**Finding the thickness of a film with (110) faces that gives CdSe (zinc blende) a chosen electron affinity**

This section describes how I searched for the thickness of a film with (110) faces at which the electron affinity of CdSe (zinc blende) equals 4.35 eV within 0.04 eV, with calculations at the BLYP+D3(BJ) level in SIESTA. Only 4.3, 8.6, 12.9 and 17.2 Å can be used as settings.

The first run, at 8.6 Å, gives 4.01 eV.

The value is too low. Since one run alone does not indicate the direction, I tried 4.3 Å next and obtained 3.46 eV.

The change went the wrong way. Turning to the other side, at 12.9 Å, gives 4.22 eV.

The change was in the right direction but too small. Going further, to 17.2 Å, gives 4.35 eV.

This is within the tolerance of the target, so I stopped the search here.